Calculations with PET-OMat-S in UPET are run on one candidate at a time to find which of 13 crystals of space group Cmmm has a transverse speed of sound of 3.10 km/s, within 0.10 km/s.

The mean nearest-neighbour distance of each candidate, from earlier calculations, is listed below.

```
candidate	mean nearest-neighbour distance (Å)
MnPt7	2.7474
LiY2MgNi	2.7947
WMoSi4	2.6067
Fe9Pt2Ge	2.5876
TaV4CrO12	1.9407
Fe7Co	2.4526
Ta3WO8	2.0348
ZrTi2NbB8	1.9803
Hf4CN	2.2584
ZrW	2.8827
ZrTiNi8As4	2.4003
V3Mn	2.4628
Y2MgNiAg	2.8149
```

In crystals of space group Cmmm, as earlier results show, a lower transverse speed of sound mostly accompanies a larger mean nearest-neighbour distance. The search uses this as a guide.

1. The search starts with TaV4CrO12, which gives 4.36 km/s.
2. The last result is too high, so a crystal with a larger mean nearest-neighbour distance comes next: Hf4CN, at 2.2584 Å. It gives 2.74 km/s.
3. The last result is too low, so a crystal with a smaller mean nearest-neighbour distance comes next: Ta3WO8, at 2.0348 Å. It gives 3.13 km/s.

The search ends with this crystal, which meets the target after three runs.